# A worked search: the density of crystals of space group Pmmm that contain oxygen

In this example we had 13 crystals of space group Pmmm that contain oxygen and wanted to find one with a density of 6.90 g/cm³, within 0.10 g/cm³. We calculated the density with MACE-MPA-0 in MACE, one candidate at a time. For every candidate, the mean atomic mass was known in advance. It is given in the table below.

```
candidate,mean atomic mass (u)
Na3InO2,36
Si3SnO8,28
Sr2MnAlO5F,36
ZrHfGe2O8,45
ZrHfSi2O8,38
Nb3VO8,38
Ti3TaO8,38
Pt2RhIrO8,68
ZrHfSn2O8,53
GeSn3O8,46
Ba2Hf2SO5,74
Zr2HfGeO8,47
MgCd3O4,53
```

We used a trend seen in earlier results for crystals of space group Pmmm that contain oxygen: those with a higher mean atomic mass mostly had a higher density. This guided which candidate we picked.

Our first calculation was for Nb3VO8, which gave 5.27 g/cm³. The result was below the target. We therefore picked ZrHfSn2O8, with a higher mean atomic mass of 53 u, and got 6.84 g/cm³. This crystal met the target of 6.90 g/cm³ within the tolerance, so we stopped.